The question here is at which biaxial strain in the (0001) plane the density of WTeS (P-6m2) reaches 9.029 g/cm³, within 0.030 g/cm³. We answer it with LDA calculations in SIESTA 5.4.2. We can run the calculation at -2.4, -1.2, 0, +1.2 and +2.4 %, and at no other setting.

The first run, at 0 %, gives 9.338 g/cm³.

The result so far is too high, and stretching a crystal usually lowers its density. On that basis the search continues with +2.4 %, which returns 9.025 g/cm³.

That is close enough to the target of 9.029 g/cm³, and the search stops after two runs.

For reference, interpolating between runs gives about +2.37 % as the setting for exactly 9.029 g/cm³.